Calculations with PBEsol in the unnamed plane-wave code were performed for one candidate at a time, in order to identify among 10 films that contain tantalum one whose density of states near the Fermi level is 0.579 states/eV per atom, within 0.020 states/eV per atom.

Values of the mean nearest-neighbour distance, obtained in earlier calculations, are available for all candidates and are listed below.

```
candidate        crystal structure                     film  mean nearest-neighbour distance (Å)
TiTaAl4(010)                  Amm2                    5.8 Å                                 2.74
TaNbN(11-20)                  P3m1                    7.7 Å                                 2.08
TiTa2Nb2N5(100)               C2/m                   10.4 Å                                 2.08
TiTaWC3(11-20)                P3m1                    9.2 Å                                 2.09
Ta5Nb3Pd(100)                    –  10 Å, Nb at the surface                                 2.71
TaPd8(100)                  I4/mmm                   16.5 Å                                 2.69
HfTa2NbC4(010)                C2/m                    4.8 Å                                 2.16
TaGe2(0001)                 P6_222                   17.9 Å                                 2.62
Ta2Ga3(100)                   P4/m                   22.1 Å                                 2.65
TaNbAsP(010)                  Imm2                    5.1 Å                                 2.50
```

The selection was guided by earlier results for films that contain tantalum, in which a larger mean nearest-neighbour distance is mostly accompanied by a higher density of states near the Fermi level.

First, TiTa2Nb2N5(100) was calculated, yielding a density of states near the Fermi level of 0.430 states/eV per atom. As the value fell short of the target, HfTa2NbC4(010), whose mean nearest-neighbour distance is larger at 2.16 Å, was calculated next and gave 0.575 states/eV per atom. Since the result corresponds to the target of 0.579 states/eV per atom, this crystal was taken as the one sought.